The aim here is to find the pressure at which ZrZnAl2N4 (Pm) has a minimum direct gap of 3.926 eV to within 0.010 eV. We address this with HSE06@PBE in GPAW 26.7.0. Structural relaxation was carried out separately, with PBEsol, ahead of these calculations. Runs are available at 0, 3, 6 and 9 GPa and at no other settings.

The first run, at 0 GPa, gives 3.819 eV. Because the first run was already at a limit of the range and came out too low, the remaining choices all fall on one side. 3 GPa was next in line and produced 3.896 eV. The direction was right, but the step was too small. A run at 6 GPa gives 3.969 eV. The target of 3.926 eV is bracketed by the results for 3 GPa and 6 GPa, adjacent settings, but both miss the tolerance. The best available choice is 3 GPa, giving 3.896 eV. Drawing a straight line between the two results, the target would be reached at about 4.2 GPa.